Screening crystals of space group I4/mmm for a wanted density

The question here is which of 10 crystals of space group I4/mmm has a density of 2.6 g/cm³, within 0.4 g/cm³. We calculate the density for one candidate at a time with PBE in VASP 6.6.1.

Known mean atomic mass of the candidates:

```
candidate,mean atomic mass (u)
Li2GeAs2,47.3
ZnSe3,75.6
HfB12,23.7
NaHfIr2,146.5
BeGa2C2,34.5
TaRu2,127.7
Ca3O,34.1
Bi2Te,181.9
Si2C,22.7
Si2GeP3,37.0
```

For crystals of space group I4/mmm, earlier results suggest that the mean atomic mass and the density tend to rise together: a higher mean atomic mass mostly means a higher density. That guides which candidate to try. The first candidate, Si2GeP3, gives 3.3 g/cm³. To bring the value down, we choose a crystal with a lower mean atomic mass, namely HfB12 (23.7 u). The result is 5.3 g/cm³. HfB12 does not follow the rule of thumb: its result moved away from the target. So the mean atomic mass is not everything, and we continue. To bring the value down, we choose a crystal with a lower mean atomic mass, namely Si2C (22.7 u). The result is 2.6 g/cm³. This is close enough to the target of 2.6 g/cm³, so the search ends with this crystal after three runs.